11 crystals that contain mercury. Looking for an elastic constant C33 of 21 GPa (within 3 GPa). One calculation per candidate, PET-OMat-S in UPET 0.3.1.

Each candidate already has a calculated mean nearest-neighbour distance. The values are below.

| candidate | structure | mean nearest-neighbour distance (Å) |
|---|---|---|
| Hg5SeS4 | I-4m2 | 2.61 |
| MgZn2Hg3Te6 | P3m1 | 2.78 |
| Mg2HgTe3 | I-4m2 | 2.83 |
| MgZn2HgS4 | P3m1 | 2.40 |
| AlAgHg2S4 | I-42m | 2.40 |
| Hg8Se3S5 | P3m1 | 2.62 |
| NaLiHg2Te2 | P-3m1 | 3.13 |
| Zn5HgSe2S4 | P3m1 | 2.39 |
| NiHg2 | P4/mmm | 2.71 |
| GaAgHg2Se4 | I-42m | 2.55 |
| MgHg4Se5 | I-4m2 | 2.68 |

For crystals that contain mercury, a larger mean nearest-neighbour distance mostly goes with a lower elastic constant C33. That is from earlier results. We use it to pick the next candidate.

Run 1 is Hg5SeS4. Its elastic constant C33 comes out at 59 GPa.

Over target, so larger mean nearest-neighbour distance next. Candidate Mg2HgTe3, mean nearest-neighbour distance 2.83 Å. Result: 41 GPa.

Linear estimate: mean nearest-neighbour distance near 3.07 Å. Nearest remaining candidate is NaLiHg2Te2, at 3.13 Å. Got 19 GPa.

This is the one. We stop here.